## Finding a crystal with a target mean nearest-neighbour distance among crystals of space group Cm that contain carbon

Which of 15 crystals of space group Cm that contain carbon has a mean nearest-neighbour distance of 2.07 Å, within 0.01 Å? To answer this, we run PBE calculations in SIESTA, one candidate at a time. The following table gives the mean atomic mass for each candidate, which is known before the search.

```json
[
  {"candidate": "TaWCN", "mean atomic mass (u)": 97.70},
  {"candidate": "SiSn2C", "mean atomic mass (u)": 69.38},
  {"candidate": "Si4Ge2Sn3C3", "mean atomic mass (u)": 54.15},
  {"candidate": "Zr2Hf2CN3", "mean atomic mass (u)": 74.18},
  {"candidate": "Zr7HfC3N5", "mean atomic mass (u)": 57.70},
  {"candidate": "Zr7HfC5N3", "mean atomic mass (u)": 57.45},
  {"candidate": "Hf2Nb3CN4", "mean atomic mass (u)": 70.37},
  {"candidate": "Si5GeSnC5", "mean atomic mass (u)": 32.65},
  {"candidate": "SiPb2C", "mean atomic mass (u)": 113.62},
  {"candidate": "SiGe2C", "mean atomic mass (u)": 46.34},
  {"candidate": "Si2GeSnC2", "mean atomic mass (u)": 45.26},
  {"candidate": "Si3Ge2SnC2", "mean atomic mass (u)": 46.53},
  {"candidate": "Si4Ge5C3", "mean atomic mass (u)": 42.63},
  {"candidate": "TiCrCN", "mean atomic mass (u)": 31.47},
  {"candidate": "ZrSi5SnC5", "mean atomic mass (u)": 34.20}
]
```

The choice follows a trend from earlier results. In crystals of space group Cm that contain carbon, the mean nearest-neighbour distance is mostly larger when the mean atomic mass is higher.

We start with SiPb2C, whose mean nearest-neighbour distance comes out at 2.27 Å.

Since the last value is too high, the next candidate is Zr2Hf2CN3, with a lower mean atomic mass of 74.18 u. We obtain 2.28 Å.

The rule of thumb fails for Zr2Hf2CN3, whose result lies further from the target. Clearly the mean atomic mass does not tell the whole story, and the search goes on. With the result above the target, we turn to a lower mean atomic mass. The candidate Si5GeSnC5 has a mean atomic mass of 32.65 u and gives 1.98 Å.

We fit a straight line to the last two results and obtain a mean atomic mass of about 45.11 u for the target. The closest remaining candidate, Si2GeSnC2 with 45.26 u, gives 2.04 Å.

From a linear estimate based on the last two results, we expect the target near a mean atomic mass of 51.56 u. The nearest remaining candidate is Si4Ge2Sn3C3, at 54.15 u, which yields 2.08 Å.

That is close enough to 2.07 Å, and the search ends with this crystal.